**Locating a target minimum optical phonon frequency within crystals of space group R3**

Using SevenNet and SevenNet-l3i5, the minimum optical phonon frequency is calculated for candidates from a set of 14 crystals of space group R3, one at a time, until a value within 5 cm⁻¹ of 118 cm⁻¹ is found. For each candidate, the bulk modulus from earlier calculations is as follows.

```
candidate    bulk modulus (GPa)
Al4GaBi3O12                 145
Al2Hg3S6                     36
KLiTa2O6                     53
YAl2GaO6                    172
Fe2BiSbO6                   115
LiAlSn2O6                   143
Nb3AlPtW3                   202
ScFe2RuO6                   171
FeCo6RuSi8                  200
Li2NbBiO6                    67
Co3IrSi3Ge                  162
AlGa2InO6                   187
CaSc2ZrO6                   148
Al2GaInSe6                   56
```

For crystals of space group R3, earlier results indicate that bulk modulus and minimum optical phonon frequency mostly rise together: a higher bulk modulus goes with a higher minimum optical phonon frequency. This relation is used to select candidates.

Run 1, Al2Hg3S6: 23 cm⁻¹.

The value is too low. CaSc2ZrO6, with its higher bulk modulus of 148 GPa, is calculated next and yields 163 cm⁻¹.

Joining the last two results by a straight line gives a bulk modulus of about 112 GPa for the target. The closest candidate left is Fe2BiSbO6, at 115 GPa, which yields 91 cm⁻¹.

The two most recent results, on a straight line, reach the target at a bulk modulus of approximately 127 GPa. Calculated next: LiAlSn2O6 (143 GPa), with 144 cm⁻¹.

The search ends here without a candidate. According to the rule that guided it and the values computed so far, the wanted crystal would have a bulk modulus from 115 GPa to 143 GPa, and none of the candidates not yet computed lies in that interval. Of the crystals computed, LiAlSn2O6 came closest, at 144 cm⁻¹.